The question here is at which strain along [1-100] under uniaxial stress the uniaxial stress of SiC (R3m) reaches 7.21 GPa, within 0.70 GPa. We answer it with HSE06 calculations in the unnamed code. Keep in mind that runs are possible only at -1.5, -0.75, +0.75 and +1.5 %, and at no other setting.

First we try +0.75 %. The result is 3.69 GPa. The result is too low. It helps to recall that more stretching needs more tensile stress. Following that, we try +1.5 %, which gives 7.32 GPa. Close enough, so no further runs are needed. An interpolation between the runs suggests that exactly 7.21 GPa is reached at about +1.477 %.